The effective electron mass as a criterion for choosing among crystals of space group P-6m2

Which of 15 crystals of space group P-6m2 has an effective electron mass of 0.63 mₑ, within 0.01 mₑ? The effective electron mass is calculated for one candidate at a time with SCAN in VASP.

The table below lists the band gap of each candidate, as known from earlier calculations.

```
candidate	band gap (eV)
Ba3SeS2	2.5
YSc2AlO6	3.9
Li2Be2SbAs	1.1
La2AlBiO6	2.5
KCdCClO3	2.1
KCdHCO3	1.9
La2HS2F	2.4
Na2Be2SbAs	1.0
LuSc2AlO6	4.0
K2Be2SbAs	0.8
La2HSe2F	2.3
KCdCO3F	2.5
Li6AsP	1.0
Ca3SeS2	2.3
Mg3SeS2	2.6
```

The choice is guided by a trend seen in earlier results for crystals of space group P-6m2. In these, the effective electron mass is mostly larger where the band gap is larger. We begin with Li2Be2SbAs, which gives 0.25 mₑ. Since the value is too low, the next candidate should have a larger band gap. For KCdHCO3 (1.9 eV), the result is 0.36 mₑ. The last two results define a straight line. It reaches the target at a band gap of roughly 3.9 eV, so YSc2AlO6, at 3.9 eV, is next. Its value is 0.63 mₑ. This value is close enough to the target of 0.63 mₑ. The search among the crystals ends here.